# Finding a crystal with a chosen volume per atom among crystals that contain gallium

We look for a volume per atom of 21.737 Å³, within 0.500 Å³, among 11 crystals that contain gallium. The candidates are calculated one after the other with r2SCAN+D3(BJ), run in GPAW.

The table below gives the mean atomic mass of each candidate, which is known in advance.

```json
[
  {"candidate": "Ga2GeSe (I-42d)", "mean atomic mass (u)": 73},
  {"candidate": "Ga2AsN (P-4m2)", "mean atomic mass (u)": 57},
  {"candidate": "GaIn3Te2Se2 (P3m1)", "mean atomic mass (u)": 103},
  {"candidate": "Ga2AsP (P3m1)", "mean atomic mass (u)": 61},
  {"candidate": "AlGa3P4 (Cm)", "mean atomic mass (u)": 45},
  {"candidate": "GaIn2Te4 (P3m1)", "mean atomic mass (u)": 116},
  {"candidate": "GaIn3Sb4 (Amm2)", "mean atomic mass (u)": 113},
  {"candidate": "AlGaSbP (Pmm2)", "mean atomic mass (u)": 62},
  {"candidate": "GaInTeSe (R3m)", "mean atomic mass (u)": 98},
  {"candidate": "Ga2TeS2 (I4_1md)", "mean atomic mass (u)": 66},
  {"candidate": "AlGa3As2P2 (Cmm2)", "mean atomic mass (u)": 56}
]
```

Earlier results for crystals that contain gallium show that those with a higher mean atomic mass mostly have a larger volume per atom. We use this to guide the choice. The first candidate is GaIn2Te4, which gives 33.588 Å³. The value is above the target. We therefore choose AlGaSbP, which has a lower mean atomic mass of 62 u, and obtain 24.189 Å³. From the last two points, a straight line gives a mean atomic mass of about 48 u for the target. We pick AlGa3P4, whose mean atomic mass of 45 u is nearest, and obtain 20.313 Å³. Drawing a straight line through the last two results, we expect the target near a mean atomic mass of 51 u. The closest remaining candidate is AlGa3As2P2 at 56 u, and it gives 21.415 Å³. The result lies within the tolerance, so we have found the crystal we wanted after four runs.